**Adjusting biaxial strain in its plane to reach a target mean nearest-neighbour distance for Hf4TiSe10 (single layer)**

The aim is to find the biaxial strain in its plane at which the mean nearest-neighbour distance of Hf4TiSe10 (single layer) reaches 2.6504 Å, within 0.0010 Å. This is determined with r2SCAN calculations in VASP. Runs are available at -1, 0, +1 and +2 % and at no intermediate or further settings.

At 0 %, the first calculation gives 2.6337 Å. It is known that stretching a crystal usually moves its atoms apart. With the current value too low, this points to +1 % as the next setting. The run gave 2.6419 Å.

A linear estimate from the last two results gives about +2.0 %. The closest setting that can be used is +2 %, and it gives 2.6502 Å. This meets the target: at +2 %, the value is 2.6502 Å.

The runs described above are listed in the following table in order of execution.

\begin{tabular}{lr}
\hline
strain (\%) & mean nearest-neighbour distance (Å) \\
\hline
0 & 2.6337 \\
1 & 2.6419 \\
2 & 2.6502 \\
\hline
\end{tabular}